**On the biaxial strain in the (0001) plane needed for a given in-plane stress in TaBiSe4 (P-6m2)**

Which biaxial strain in the (0001) plane gives TaBiSe4 (P-6m2) an in-plane stress of −1.95 GPa, within 0.40 GPa, is determined here by calculations with PBE+D3(BJ) in VASP. Runs could be performed at -3, -1.5, +1.5 and +3 % and at no other settings.

The search begins at +3 %, which gives 3.31 GPa. Here the value was too high, and more stretching needs more tensile stress. The next setting chosen on that basis was −1.5 %, giving −1.88 GPa. That result is within the tolerance, and no further runs were needed.